### SiO2 (rutile): biaxial strain in the (001) plane required for a target maximum zone-centre phonon frequency without LO shift

At what biaxial strain in the (001) plane does the maximum zone-centre phonon frequency without LO shift of SiO2 (rutile) come to 916.87 cm⁻¹, within 4.00 cm⁻¹? This is settled by calculations with r2SCAN in the unnamed code. Calculations are available only at -2, -1, 0, +1 and +2 %.

The initial run at 0 % yields 956.18 cm⁻¹.

The value exceeds the target, and the way to go is not yet known. A run at +1 % gives 936.72 cm⁻¹.

By a linear estimate from the last two runs, the target lies at about +2.0 %. The nearest setting, +2 %, yields 919.03 cm⁻¹.

This falls within the tolerance, which concludes the search.